The 9 crystals of space group P3m1 that contain sulfur considered here are calculated one at a time with PBEsol+D3 in SIESTA 5.4.2, until one gives a formation energy of -0.532 eV/atom within 0.020 eV/atom.

Values of the mean nearest-neighbour distance from earlier calculations are given for each candidate in the table below.

| candidate | mean nearest-neighbour distance (Å) |
|---|---|
| Al4Se3S | 2.421 |
| In4Te2SeS | 2.711 |
| Zn4TeS3 | 2.331 |
| In4Se3S | 2.623 |
| Cd2SeS | 2.551 |
| MgZnCdS3 | 2.388 |
| Mg4TeS3 | 2.481 |
| Ga4TeSe2S | 2.458 |
| Sn4Te3SeS4 | 2.729 |

Within crystals of space group P3m1 that contain sulfur, earlier work shows that a higher formation energy is mostly found together with a larger mean nearest-neighbour distance, and candidates are chosen accordingly. For Sn4Te3SeS4, the first candidate, the formation energy comes out at -0.326 eV/atom. With the result above the target, In4Se3S follows, having a mean nearest-neighbour distance of 2.623 Å, which is smaller. Its result is -0.546 eV/atom. With the target of -0.532 eV/atom met within the tolerance, the search ends here, after two runs, with this crystal.